At which pressure does the lattice parameter a of Ca (fcc) reach 5.51 Å, to within 0.01 Å? Calculations with PET-MAD-S 1.6 in UPET 0.3.1 are used to find out. Calculations can be run only at the following settings: 0, 0.5, 1 and 2 GPa.

The first run, at 1 GPa, gives 5.47 Å. The value so far is too low. Since pressure usually shortens the lattice parameters, the next setting to try is 0.5 GPa, which gives 5.52 Å. Since this is close enough to 5.51 Å, the search ends at this point. If we interpolate between the runs, the value of exactly 5.51 Å corresponds to about 0.600 GPa.